The aim is to find, among 10 crystals that contain indium, a crystal with a formation energy of -0.45 eV/atom, accepted within 0.05 eV/atom. Each candidate is calculated separately with r2SCAN, using the unnamed code. The mean atomic mass of each candidate is already known and is listed below.

```
candidate           mean atomic mass (u)
Al2In2SbAs3 (Amm2)                 78.77
ScAl6InN8 (Cm)                     27.11
In2Ni3Ag (P6/mmm)                  85.60
LaInO (P4/nmm)                     89.91
InCu2BS4 (I-4)                     47.62
ScInN2 (Imma)                      46.95
ScAlIn4As5N (P3m1)                 76.65
InPd7 (Fm-3m)                     107.47
AlGaInN3 (P3m1)                    42.26
In4SbAs2P (P3m1)                   95.23
```

Earlier results for crystals that contain indium show that those with a higher mean atomic mass mostly have a higher formation energy. The next candidate is chosen with this in mind.

1. For the first candidate, In2Ni3Ag, the calculation gives 0.05 eV/atom.
2. The result is above the target. The search therefore moves to a crystal with a lower mean atomic mass, Al2In2SbAs3 (78.77 u), which gives -0.41 eV/atom.

With this result inside the tolerance, the crystal is identified, and the workflow stops after two runs.